**Determination of the share of Cl replaced by I at which Cs2HgPdCl6 (I4/mmm) attains a prescribed mean nearest-neighbour distance**

The aim is to find the share of Cl replaced by I that brings the mean nearest-neighbour distance of Cs2HgPdCl6 (I4/mmm) to 2.651 Å, within 0.020 Å. This is done by a sequence of calculations with PBE in the unnamed plane-wave code. The settings open to calculation are restricted to 0, 16.7, 50, 83.3 and 100 %.

A first calculation is made at 50 %, giving 2.779 Å.

The result lies above the target, and one run does not indicate the direction of change. A second run is therefore made at 0 %, giving 2.643 Å. The deviation from the target of 2.651 Å is within the tolerance, so the search stops here, after two runs in all.